**Finding the biaxial strain in the (010) plane that gives NbW2MoSi8 (P2/m) a chosen mean nearest-neighbour distance**

This search uses LDA in VASP 6.6.1 to find the biaxial strain in the (010) plane at which NbW2MoSi8 (P2/m) reaches a mean nearest-neighbour distance of 2.602 Å within 0.001 Å. Keep in mind that the search is limited to the settings -0.5, 0, +0.5 and +1 %, because runs can only be carried out at these.

At +1 %, the starting point, the calculation yields 2.613 Å.

The result so far is too high. Since stretching a crystal usually moves its atoms apart, the next setting should lie on the side that corrects this, so we ran +0.5 %, which gave 2.608 Å.

The last two runs define a straight line, and it meets the target at about -0.10 %. Since 0 % is the nearest setting we can use, we run there and find 2.602 Å.

This meets the target within the tolerance, and the search stops here. All together, three runs were made.